Using UPET and PET-OMAD-S, we look for the biaxial strain in the (001) plane at which the calculated strain normal to the plane of ZrHf3O8 (I-42m) equals 0.43 %, allowing a deviation of 0.09 %. Keep in mind that runs are available only at -2, -1, +1 and +2 %, so the answer has to be one of these values.

As a starting point we take -2 %, and the result is 0.93 %. Our current result is too high, and we know that a crystal that is stretched in a plane usually gets thinner across it. This tells us which side of the range to search, and the next run, with -1 %, gives 0.43 %. This result is within the tolerance, which completes the search.